Among 12 crystals that contain calcium, the aim was to find one with an effective hole mass of 0.258 mₑ, within 0.040 mₑ. Each candidate was calculated separately with GLLB-SC in GPAW 26.7.0. The atomic positions and cell shapes came from an earlier relaxation with PBEsol. The table below lists the band gap of each candidate, taken from earlier calculations.

| candidate | band gap (eV) |
|---|---|
| Ca3SbN (Pm-3m) | 1.6 |
| Ca2ZnN2 (I4/mmm) | 2.4 |
| CaMgO2 (R-3m) | 8.0 |
| CaSb2O6 (P-31m) | 5.6 |
| CaZn2P2 (P-3m1) | 1.6 |
| CaO (rock salt) | 7.3 |
| CaSe (rock salt) | 4.0 |
| CaZrAl2O6 (R32) | 6.5 |
| Ca2Zn2SeS3 (P3m1) | 2.8 |
| Ca2MgC3N6 (C2/m) | 6.6 |
| Ca3Ga3Ge2SnH3 (R3) | 1.0 |
| BaCa2As2 (Cmc2_1) | 1.9 |

The choice was guided by earlier results for crystals that contain calcium, in which a larger band gap was mostly found together with a larger effective hole mass.

For the first candidate, CaZrAl2O6, the effective hole mass was 1.226 mₑ. Since the result was above the target, I moved to a smaller band gap and took CaSb2O6 (5.6 eV). This gave 4.558 mₑ. The result for CaSb2O6 did not follow the rule of thumb and moved away from the target. Other factors besides the band gap must have played a part, and the search went on. Because the result was too high, the search turned to a smaller band gap. Ca3Ga3Ge2SnH3, with a band gap of 1.0 eV, gave 0.109 mₑ. The value was too low. The next candidate therefore had a larger band gap: Ca3SbN, with 1.6 eV, which gave 0.252 mₑ. The result was within the tolerance, so this crystal was the one looked for.